The search covers 12 crystals of space group P4mm for a density of 8.186 g/cm³, within 0.300 g/cm³. Each candidate is run separately with PET-OMat-S in UPET. Already known for all candidates is the mean atomic mass:

```
candidate    mean atomic mass (u)
Fe2CoNi2Pt5                126.34
Co2NiPt                     92.91
Zn2GeAsP                    61.86
Zn2SnAsP                    71.07
La2Al6CuAu                  70.02
Zn2PbAsP                    88.77
CuIrMo2                    111.92
WMoO6                       46.97
V2CdC2                      47.66
Fe2Cu2SbAs                  72.58
In4Cu3Sn                    96.08
Co3Pd3Pt2                  110.78
```

Since a higher mean atomic mass has mostly meant a higher density for crystals of space group P4mm in earlier results, the next candidate is picked by its mean atomic mass.

First candidate: Co2NiPt, with a density of 12.595 g/cm³. To come down, the next choice is Zn2GeAsP, whose mean atomic mass of 61.86 u is lower. It gives 4.914 g/cm³. The linear estimate from the last two results is a mean atomic mass of about 75.09 u. The closest remaining candidate is Fe2Cu2SbAs, at 72.58 u: 8.092 g/cm³. Fe2Cu2SbAs gives 8.092 g/cm³ and meets the target, after three runs.